### Which of the films that contain vanadium has the wanted density of states near the Fermi level

We look for a crystal with a density of states near the Fermi level of 1.16 states/eV per atom, allowing 0.04 states/eV per atom, among 14 films that contain vanadium. One candidate at a time is calculated with PBE in VASP. Values of the mean nearest-neighbour distance for all candidates, known from earlier calculations, are given here.

| candidate | crystal structure | film | mean nearest-neighbour distance (Å) |
|---|---|---|---|
| VPt2(001) | Immm | 12.6 Å | 2.7000 |
| TaVC2(110) | P4/mmm | 4.4 Å | 2.0741 |
| Ta2VCN2(010) | Amm2 | 9.0 Å | 1.9723 |
| VO2(001) | rutile | 5.7 Å | 1.7825 |
| NbVN2(11-20) | P-6m2 | 4.3 Å | 2.0077 |
| VCo2NiSi2(100) | Pmn2_1 | 7.3 Å | 2.2546 |
| VMnO4(100) | – | 10 Å, O at the surface | 1.8514 |
| ScVC2(11-20) | R-3m | 6.1 Å | 1.9871 |
| V3Mn3S2O10(100) | – | 10 Å, S at the surface | 1.9215 |
| Ta2VC3(10-10) | P-3m1 | 5.4 Å | 2.0034 |
| VNi4Mo(100) | C2/m | 8.4 Å | 2.5027 |
| TiVO4(100) | Cmmm | 9.8 Å | 1.8689 |
| TiVSi4(010) | Amm2 | 3.5 Å | 2.4494 |
| VMoAs2(10-10) | P-3m1 | 5.7 Å | 2.5417 |

Earlier data on films that contain vanadium show a tendency that helps here. Those with a larger mean nearest-neighbour distance mostly also have a higher density of states near the Fermi level, and the next candidate is chosen accordingly. The first candidate is VMoAs2(10-10), with a density of states near the Fermi level of 0.89 states/eV per atom. The value is too low. A larger mean nearest-neighbour distance should help, so VPt2(001) (2.7000 Å) is next. Its result is 1.17 states/eV per atom. This crystal is the one that was looked for, so the search ends here.